**Determination of the biaxial strain in the (0001) plane at which TiSn2Se3S3 (P3m1) attains a target minimum direct gap**

It was to be determined at which biaxial strain in the (0001) plane the minimum direct gap of TiSn2Se3S3 (P3m1) comes to 0.43 eV within 0.01 eV. Calculations were performed with the unnamed plane-wave code at the r2SCAN level. The geometries used were obtained from a preceding relaxation with PBE+D3(BJ). Only the settings -2.25, -1.5, -0.75 and 0 % can be used for the runs.

The first run, at 0 %, gave 0.55 eV. A value above the target was obtained in the first run, which used a setting at one end of the range. The search is therefore continued on the one remaining side, with -0.75 %. The result is 0.51 eV. A linear estimate from the two most recent runs gives about -2.25 %. Since -2.25 % is the nearest available setting, it was used. The result was 0.43 eV. The tolerance is met, and the search is concluded with three runs in total.

The following table lists every run in the sequence in which it was carried out.

| strain (%) | minimum direct gap (eV) |
|---|---|
| 0 | 0.55 |
| -0.75 | 0.51 |
| -2.25 | 0.43 |